Using the unnamed code with HSE06, we determined which share of Si replaced by Sn brings the distance to the site's neighbours of WSi2 (P6_222) to 2.716 Å, allowing a deviation of 0.005 Å. Runs are available at 0, 2.78, 5.56 and 16.67 % and at no other settings.

The initial setting of 5.56 % results in 2.704 Å. The result is under the target. A second calculation at 2.78 %, performed to find out which direction to follow, gives 2.697 Å. The previous step increased the deviation from the target. The next setting, 16.67 %, lies on the opposite side and gives 2.717 Å. This lies within the tolerance, and the search ends here.